# The band gap of SiO2 (P4_12_12) as a function of share of Si replaced by Ge

We search for the share of Si replaced by Ge that brings the band gap of SiO2 (P4_12_12) to 6.89 eV, with a tolerance of 0.10 eV. Each run uses HSE06+D3(BJ) in the unnamed code. These calculations start from structures relaxed with r2SCAN. Only the settings 0, 25, 50, 75 and 100 % are available for runs.

A first run at 50 % returns 6.43 eV.

Since the value is too low and the direction is unknown, we try 0 %. This gives 7.51 eV.

The linear estimate from the last two runs is about 29 %. We use the closest setting, 25 %, and get 6.84 eV.

This falls within the tolerance. The search is complete after three runs.